This memo describes a search among 13 crystals of space group I-4m2 that contain phosphorus for one with a formation energy of -0.9959 eV/atom, within 0.0300 eV/atom. Candidates are calculated one by one with PBE in VASP. For each candidate, the volume per atom is already known from previous calculations and is listed below.

| candidate | volume per atom (Å³) |
|---|---|
| GaInSbP | 28.155 |
| Al3P2N | 16.769 |
| In2CuPS2 | 23.381 |
| CeFeRuP2 | 15.358 |
| Al2GaP3 | 20.862 |
| LuScAsP | 21.019 |
| Ga2In3P5 | 24.119 |
| Al2GaP2N | 16.744 |
| In3SbP2 | 29.633 |
| GaSb2As2P | 28.500 |
| In3AsP2 | 27.466 |
| GaIn2As2P | 26.579 |
| AlGa2SbP2 | 23.603 |

For crystals of space group I-4m2 that contain phosphorus, earlier results indicate that the formation energy is mostly higher where the volume per atom is larger. This trend is used to select the next candidate. Starting with Al3P2N, the calculation yields a formation energy of -0.6594 eV/atom. To lower the result, the next crystal has a smaller volume per atom: CeFeRuP2, at 15.358 Å³. Its calculation gives -0.9809 eV/atom. The search is therefore complete, with this crystal as the result after two runs.